Tuning the mean nearest-neighbour distance of IrRe3 (I4/mmm) by changing the biaxial strain in the (001) plane

We searched for the biaxial strain in the (001) plane at which IrRe3 (I4/mmm) had a mean nearest-neighbour distance of 2.70 Å, allowing a deviation of 0.01 Å. All runs used MACE-MPA-0 in MACE. We could only run calculations at -2, -1, 0, +1 and +2 %, so we limited the search to these settings.

Our first run was at 0 %. It gave 2.75 Å.

We were too high at this stage. Since stretching a crystal usually moves its atoms apart, we moved to −1 %, on the side that should correct this. That run gave 2.73 Å.

Using a linear estimate from the last two runs, we expected the target at about −2.5 %. The run at −2 %, the nearest available setting, gave 2.70 Å.

That result fell within the tolerance of the target, and we ended the search after three runs.